# Search over pressure for the target Drude plasma energy of Mg (hcp)

At what pressure does the Drude plasma energy of Mg (hcp) reach 7.624 eV, within 0.007 eV? Calculations with PBE in VASP 6.6.1 were used to find out. Calculations are available only at the following settings: 0, 2, 4, 6 and 8 GPa.

The first run, at 0 GPa, gives 7.743 eV. The first run sat at one end of the available settings and its value came out too high. That leaves only the settings on one side, so the next run uses 2 GPa, which gives 7.675 eV. A straight-line estimate through the last two runs lands at about 3.5 GPa. Since 4 GPa is the nearest available setting, that was run next, giving 7.655 eV. A straight line through the last two runs reaches the target at about 7.1 GPa. The nearest available setting is 8 GPa, which gives 7.597 eV. From the last two runs, a linear estimate places the target at about 6.1 GPa. At 6 GPa, the closest available setting, the result is 7.620 eV. That meets the target within the tolerance, which ends the search after five runs.